I look for a change in volume per atom of 3.780 %, within 0.200 %, among 11 point defects in crystals that contain oxygen. Each candidate is calculated separately with PBEsol in the unnamed plane-wave code. The distance to the site's neighbours of every candidate is already known from earlier calculations. I list them here.

| candidate | crystal structure | defect | mean distance to neighbours (Å) |
|---|---|---|---|
| TiIrO4 | Cmmm | Al-doped, cell of 24 atoms | 1.914 |
| LiNbO3 | R3c | Pb-doped, cell of 40 atoms | 2.149 |
| HfGeO4 | F-43m | Ga-doped, cell of 24 atoms | 1.831 |
| SnSiO4 | C222_1 | Sb-doped, cell of 24 atoms | 1.987 |
| Os3Sn15O14 | Cm | N-doped, cell of 32 atoms | 2.035 |
| ScVO4 | I4_1/amd | Nb-doped, cell of 36 atoms | 1.827 |
| LiNb3O8 | Cmcm | Pt-doped, cell of 48 atoms | 1.962 |
| IrO2 | P4_2/mnm | Ta-doped, cell of 24 atoms | 1.978 |
| HfTiO4 | P2/c | 16.7% Bi | 2.180 |
| HfO2 | Pca2_1 | Ti-doped, cell of 24 atoms | 2.076 |
| ZrHfGe2O8 | I-4 | Cl-doped, cell of 24 atoms | 2.343 |

Earlier results for point defects in crystals that contain oxygen show that those with a larger distance to the site's neighbours mostly have a larger change in volume per atom. I use this to choose candidates.

First candidate: Pb-doped LiNbO3. Result: 1.772 %.

Too low a result was obtained, and the next candidate, HfTiO4 with 16.7% Bi, was picked for its larger distance to the site's neighbours of 2.180 Å. Its result is 3.755 %.

That is the crystal sought. I needed two runs to find it.